For K3AuO (Pm-3m), we seek the share of K replaced by Na that brings the mean nearest-neighbour distance to 2.70 Å, allowing a deviation of 0.02 Å. The values come from VASP calculations with PBEsol. Calculations are available at 0, 16.7, 66.7, 83.3 and 100 % and at no other settings.

The first run, at 100 %, gives 2.46 Å. Too low a value from the first run, made at the end of the available range, leaves only one direction open. The next run therefore uses 83.3 % and gives 2.50 Å. The last step went in the right direction but not far enough, so the next run goes further, to 16.7 %. It gives 2.69 Å. Since this falls within the tolerance, the search is complete.